**Finding the right shear strain between [100] and [010] for a target mean nearest-neighbour distance in TaCr2WP4 (Amm2)**

Using PET-OMat-S in UPET, I looked for the shear strain between [100] and [010] at which the mean nearest-neighbour distance of TaCr2WP4 (Amm2) equals 2.3472 Å to within 0.0030 Å. The settings available to me were limited to 0, +2.25, +4.5 and +6.75 %.

My first run, at +2.25 %, gives 2.3707 Å. That is too high, and one run does not tell me which way to go, so I tried +4.5 % next. It gives 2.3565 Å.

Fitting a straight line to the last two runs points to about +6.0 %. The nearest setting, +6.75 %, gives 2.3402 Å. The search finishes without a match. The target of 2.3472 Å falls between the results for the neighbouring settings +4.5 % and +6.75 %, yet both miss it by more than the tolerance. I would pick +6.75 %, at 2.3402 Å, as the closest, and a straight line between the two results crosses the target at roughly +5.8 %.